The search covers 13 platinum-doped crystals and looks for a change in volume per atom of 0.83 % within 0.10 %. Each candidate is calculated in turn with PBEsol in VASP.

The distance to the site's neighbours of every candidate is known from earlier calculations and is listed below.

| candidate | crystal structure | defect | mean distance to neighbours (Å) |
|---|---|---|---|
| Al2CuRu | Cmme | Pt-doped, cell of 32 atoms | 2.6965 |
| Pd | fcc | Pt-doped, cell of 27 atoms | 2.7395 |
| LiMgVO4 | Cmcm | Pt-doped, cell of 28 atoms | 2.0682 |
| Ag3Au | Cu3Au type | Pt-doped, cell of 32 atoms | 2.8474 |
| InAg3 | Cmmm | Pt-doped, +0.5% biaxial strain in the (110) plane, cell of 32 atoms | 2.9032 |
| IrRu | R-3m | Pt-doped, cell of 32 atoms | 2.7109 |
| CoMoSi | half-Heusler | Pt-doped, cell of 24 atoms | 2.5322 |
| BaHfAl6Ni4 | P6/mmm | Pt-doped, cell of 36 atoms | 2.5994 |
| CuRh2Se4 | spinel | Pt-doped, cell of 28 atoms | 2.4992 |
| RuSn2 | I4/mcm | Pt-doped, cell of 24 atoms | 2.8290 |
| NiRuGe2 | Pmn2_1 | Pt-doped, cell of 32 atoms | 2.5123 |
| NiSi | P2_13 | Pt-doped, cell of 32 atoms | 2.4977 |
| Fe2CoNi | Pmm2 | Pt-doped, cell of 24 atoms | 2.5493 |

For platinum-doped crystals, the change in volume per atom is mostly smaller where the distance to the site's neighbours is larger, according to earlier results. The next candidate is chosen on this basis.

Pt-doped NiRuGe2 comes first and gives 1.10 %. To lower the result, Pt-doped CoMoSi is tried, with a larger distance to the site's neighbours of 2.5322 Å. It gives 2.54 %. Pt-doped CoMoSi runs against the heuristic: its result lies further from the target. Other factors than distance to the site's neighbours matter, so the search continues. Next, with a larger distance to the site's neighbours: Pt-doped Ag3Au (2.8474 Å), giving -0.54 %. Linear estimate: distance to the site's neighbours of about 2.7072 Å. Nearest remaining candidate: Pt-doped IrRu (2.7109 Å), giving 0.33 %. A straight line through the last two results puts the target at a distance to the site's neighbours of about 2.6325 Å. Of the remaining candidates, Pt-doped BaHfAl6Ni4 comes nearest (2.5994 Å) and gives 1.08 %. From a straight line through the last two runs, the target lies near a distance to the site's neighbours of 2.6366 Å. Pt-doped Al2CuRu (2.6965 Å) is nearest among the rest and gives 0.86 %. This is the crystal being looked for. The search ends after six runs.